### A target density among crystals of space group Pmma

The task is to find, among 10 crystals of space group Pmma, a crystal whose density is 3.54 g/cm³ within 0.20 g/cm³. The calculations use SevenNet-l3i5 in SevenNet. They are done one candidate at a time.

The table gives the known mean atomic mass of each candidate:

```
candidate   mean atomic mass (u)
TaNbN2                      75.5
Li2BiSbO4                   51.1
TaNbC2                      74.5
CuW                        123.7
Fe2CoNi                     57.3
HfPdSi2                     85.3
Co2CuGe2                    65.3
InCu3O2                     56.2
YScAl4                      40.3
Li2BiSbTe4                 106.9
```

The trend holds within crystals of space group Pmma. Earlier results link a higher mean atomic mass to a higher density in most cases. So the mean atomic mass guides the choice.

We calculate TaNbN2 first. Its density is 11.53 g/cm³. The last result is too high. So the next candidate has a lower mean atomic mass: Li2BiSbO4, at 51.1 u. It gives 6.17 g/cm³. Too high. The next choice is YScAl4, whose mean atomic mass is lower, at 40.3 u. Its result is 3.46 g/cm³. That crystal meets the target of 3.54 g/cm³. The search ends after three runs.